The volume per atom of Zr2Ru3MoSi3 (Amm2) as a function of strain along [100] under uniaxial stress

The question is which strain along [100] under uniaxial stress gives Zr2Ru3MoSi3 (Amm2) a volume per atom of 15.03 Å³, within 0.01 Å³. Runs at several settings with PBEsol in VASP answer it. For reference, the available settings are -2, -1, 0, +1 and +2 %, and no others.

A first run is made at 0 %. The result is 14.96 Å³. The current value is too low. From physics, stretching a crystal usually gives it more volume, so the search steps to +2 %. This gives 15.03 Å³. That is close enough to the target of 15.03 Å³, and the search stops here.